Calculations with PBEsol in GPAW are made for one candidate after another, to find which of 12 crystals that contain indium has a transverse speed of sound of 2.9 km/s within 0.1 km/s. The mean atomic mass is already known for each candidate and is listed below.

| candidate | structure | mean atomic mass (u) |
|---|---|---|
| InFe3C | Pm-3m | 59 |
| Ga3In2As5 | C2 | 81 |
| InC | rock salt | 63 |
| CaMgInAgSe4 | I-4 | 75 |
| LuAlIn2 | P4/mmm | 108 |
| In4SeC2S | I-4 | 74 |
| In3SbAsP | Imm2 | 95 |
| Y2ScInN4 | P4mm | 49 |
| ScInN2 | R-3m | 47 |
| InTe | Pnnm | 121 |
| LiInGe | half-Heusler | 65 |
| GaIn3Sb2As2 | Cm | 101 |

Earlier results for crystals that contain indium show that those with a higher mean atomic mass mostly have a lower transverse speed of sound. This guides the choice of candidates.

For the first candidate, InFe3C, the transverse speed of sound is found to be 3.5 km/s. Since the result is too high, In4SeC2S is chosen next for its higher mean atomic mass of 74 u. The result is 2.5 km/s. From a straight line through the last two points, a mean atomic mass of about 68 u is expected to meet the target. LiInGe comes closest at 65 u and gives 2.7 km/s. The result falls short of the target, so the search turns to a lower mean atomic mass. With InC, whose mean atomic mass is 63 u, the value is 2.9 km/s. This crystal is the one sought, and the search ends here.